Screening crystals that contain boron for a wanted maximum zone-centre phonon frequency without LO shift

Which of 12 crystals that contain boron has a maximum zone-centre phonon frequency without LO shift of 1220.6 cm⁻¹, within 30.0 cm⁻¹? The maximum zone-centre phonon frequency without LO shift is calculated with SevenNet-l3i5+D3(BJ) in SevenNet, one candidate at a time. The table gives the known mean atomic mass for every candidate.

```
candidate	structure	mean atomic mass (u)
AlB5As6	P-6m2	44.2
Ba2HgB2O6	R-3m	53.9
AlGaB2N4	Amm2	21.8
NaCaBO3	C2/c	20.3
NaZnBO3	C2/c	24.5
B5SbAs2P2	Imm2	38.8
Al2GaB3N6	Cm	20.0
ZnB2I8	P-3m1	100.2
AlCu2BSe4	I-4	60.1
AlB6N7	Fmm2	13.6
TlCu2BSe4	I-4	82.3
InCu2BSe4	I-4	71.1
```

Guide: for crystals that contain boron, earlier results show a lower maximum zone-centre phonon frequency without LO shift mostly where the mean atomic mass is higher.

Start with AlB5As6: 761.9 cm⁻¹. Too low, hence AlB6N7, with mean atomic mass 13.6 u, which is lower. It gives 1376.4 cm⁻¹. By a straight line through the last two results, the target lies at a mean atomic mass of about 21.4 u, so AlGaB2N4 (21.8 u) is next: 916.6 cm⁻¹. A straight line through the last two results puts the target at a mean atomic mass of about 16.4 u. Nearest among those left is Al2GaB3N6 (20.0 u), which gives 1293.7 cm⁻¹. The result is too high. NaCaBO3, with the higher mean atomic mass of 20.3 u, follows and gives 1220.8 cm⁻¹. This matches 1220.6 cm⁻¹ within the tolerance, so this crystal is the one looked for.